This entry records a search for the biaxial strain in the (0001) plane at which Ga4TeSe2S (R3m) attains a volume per atom of 24.94 Å³ to within 0.08 Å³, using PBE+D3(BJ) in VASP 6.6.1. For this question the available runs cover -2.4, -1.2, 0, +1.2 and +2.4 % only.

The search begins at -1.2 %, where the result is 24.60 Å³. So far the result is too low. It is known that stretching a crystal usually gives it more volume, so +1.2 % is the natural next step, and it gives 25.38 Å³. A linear estimate from the last two results puts the target near -0.2 %, so the next run is at 0 %, the closest setting available, and gives 24.99 Å³. The result lies within the allowed deviation from the target, so the search ends after three runs.